## Matching a wanted formation energy among crystals that contain copper

The question is which of 9 crystals that contain copper has a formation energy of -0.09 eV/atom, within 0.02 eV/atom. The formation energy is calculated with SevenNet-0 in SevenNet, for one candidate at a time. The following table gives the mean atomic mass of every candidate. This property is known in advance.

| candidate | mean atomic mass (u) |
|---|---|
| HfTiCu3 (P2_1/m) | 83.40 |
| Cu2ZnSnS4 (I-4) | 54.93 |
| Al2NiCu (P3m1) | 44.05 |
| In2NiCu2Au (P3m1) | 102.07 |
| MnCuS2 (R-3m) | 45.65 |
| Ti2Al5CoCuIr (Pm) | 54.53 |
| CuSbTe2 (P-4m2) | 110.13 |
| InCuSe2 (I-42d) | 84.08 |
| Zr4CuAg (C2/m) | 89.39 |

The choice is guided by earlier results. For crystals that contain copper, those with a higher mean atomic mass mostly show a higher formation energy.

The first candidate is MnCuS2. Its formation energy comes out as -0.32 eV/atom.

The value is too low. So the search moves to a higher mean atomic mass. The next candidate is HfTiCu3 (83.40 u), which gives -0.13 eV/atom.

A linear estimate from the last two results places the target near a mean atomic mass of 91.35 u. The closest remaining candidate is Zr4CuAg (89.39 u). It gives -0.09 eV/atom.

That matches the target. No further crystal needs to be checked.